Finding the biaxial strain in the (100) plane that gives Al2Cu2SbPCl2 (C2) the right mean nearest-neighbour distance

The question is which biaxial strain in the (100) plane gives Al2Cu2SbPCl2 (C2) a mean nearest-neighbour distance of 2.2788 Å, within a tolerance of 0.0010 Å. Each step is a calculation with PET-OMat-S, carried out in UPET. Runs are available at -1.6, -0.8, 0, +0.8 and +1.6 % and at no other settings.

A first calculation at 0 % yields 2.2900 Å. So far the result is too high. Physics offers a guide here: stretching a crystal usually moves its atoms apart. Following that hint, the next run uses −1.6 % and yields 2.2783 Å. The result sits close enough to the target to count as a hit, and the search finishes after two runs.